## Computational screening of point defects in crystals that contain hafnium by defect formation energy

Which of 9 point defects in crystals that contain hafnium has a defect formation energy of 5.352 eV, within 0.200 eV? We calculate defect formation energy for one candidate at a time, at the r2SCAN level with the unnamed code. As a starting point, the table below gives the maximum shift of a host atom of each candidate from earlier calculations.

```
candidate	crystal structure	defect	max. shift of a host atom (Å)
HfTi2NbN4	C2/m	N vacancy (next to 2 Hf, 1 Nb and 3 Ti), cell of 31 atoms	0.1
HfReSi	P-62m	Hf vacancy, cell of 26 atoms	0.2
HfGeO4	P6_3mc	O vacancy (site 2 of 2), cell of 35 atoms	0.4
ScHfTaO6	P4_2nm	Hf vacancy, cell of 35 atoms	0.7
HfNbAlC	P-3m1	Hf-on-Nb antisite, cell of 32 atoms	0.1
Zr3HfNb2N6	P-6m2	Zr vacancy (site 1 of 2), cell of 47 atoms	0.1
Hf2Ti4C3N3	Cm	Ti-on-Hf antisite (next to 4 C and 2 N), cell of 24 atoms	0.0
HfTi2CN2	Imm2	Hf vacancy, cell of 29 atoms	0.1
ZrHfTi2Si8	Amm2	Si vacancy (site 6 of 6), cell of 35 atoms	0.1
```

For point defects in crystals that contain hafnium, earlier results show that a larger maximum shift of a host atom mostly goes with a higher defect formation energy. This trend guides the choice of the next candidate.

For the Ti-on-Hf antisite in Hf2Ti4C3N3, the first candidate, the calculated defect formation energy is 0.012 eV.

A larger maximum shift of a host atom is needed, and the Hf vacancy in HfReSi (0.2 Å) is calculated next, returning 5.488 eV.

Since this agrees with the target of 5.352 eV, the search ends with this crystal.